Question: which of the 9 crystals that contain copper has a mean nearest-neighbour distance of 2.28 Å, within 0.03 Å? The mean nearest-neighbour distance is calculated with r2SCAN in VASP, one candidate at a time.

Known in advance, the mean atomic mass of every candidate:

```
candidate	structure	mean atomic mass (u)
AlCuO2	P3m1	30.63
CdCu2GeS4	Ama2	55.05
In2Cu3Bi	Amm2	104.88
CoCuRhIr	P3m1	104.40
Al2Cu3S6	R3	39.72
CoCu2SnS4	Fmm2	54.12
Al4CuIr	P4/mmm	60.62
AlGaCu2O4	C2/m	35.97
Mg2Cu3Si	P6_3/mmc	44.56
```

Among crystals that contain copper, a higher mean atomic mass has mostly gone with a larger mean nearest-neighbour distance in earlier results. The choice of candidate follows this trend. Starting with Al2Cu3S6, the mean nearest-neighbour distance comes out as 2.23 Å. The result falls short of the target. Next: CoCu2SnS4, whose mean atomic mass is higher (54.12 u). Result: 2.30 Å. This crystal is the one sought, and the search ends.